## Finding the pressure that gives H10C15O2 (P-1) a chosen minimum direct gap

The question here is which pressure brings the minimum direct gap of H10C15O2 (P-1) to 3.404 eV, with a tolerance of 0.020 eV. The runs were done with DD-r2SCANH in the unnamed plane-wave code. The crystal structures were relaxed beforehand with r2SCAN+D3(BJ). Runs are possible only at the following settings: 0, 0.5, 1 and 2 GPa.

We start at 2 GPa and obtain 3.117 eV. Since the first run already used a setting at the edge of the range and gave too low a value, only one direction is left. The run with 1 GPa gives 3.277 eV. From the last two runs, a linear estimate places the target at about 0.21 GPa. At 0 GPa, the nearest available setting, we obtain 3.494 eV. A linear estimate from the last two runs puts the target near 0.41 GPa. We run at 0.5 GPa, the closest setting available, and get 3.390 eV. That is close enough to the target of 3.404 eV, and the search stops.

The runs described above are listed here in the sequence in which they were done.

```
pressure (GPa)	minimum direct gap (eV)
2	3.117
1	3.277
0	3.494
0.5	3.390
```